## Selection by elastic constant C44 within a set of crystals that contain lithium

The question is which of 10 crystals that contain lithium has an elastic constant C44 of 23.7 GPa, within 2.0 GPa. The elastic constant C44 is calculated one candidate at a time with PBEsol in the unnamed code. Earlier calculations provide one volume per atom per candidate. The table lists these values.

| candidate | volume per atom (Å³) |
|---|---|
| LiCuO2 (R-3m) | 8.5 |
| LiIn2BiS2 (I-4m2) | 26.6 |
| Li4TaNbVBiO12 (R3) | 10.4 |
| LiAlCd2Se4 (I-42m) | 25.4 |
| LiGa (Fd-3m) | 14.6 |
| LiSbSe2 (R-3m) | 22.4 |
| LiInTe2 (R-3m) | 26.3 |
| LiAgAuSn (F-43m) | 17.5 |
| LiScGe (P6_3mc) | 16.6 |
| LiCSN (R3m) | 20.4 |

Earlier results for crystals that contain lithium show that those with a larger volume per atom mostly have a lower elastic constant C44. This trend guides the choice of candidates.

The search begins with LiGa, which gives an elastic constant C44 of 50.4 GPa. Too high, so we move to a larger volume per atom. The candidate is LiSbSe2, at 22.4 Å³. The calculation yields 24.2 GPa. This is the crystal that was looked for. No further candidates need to be checked.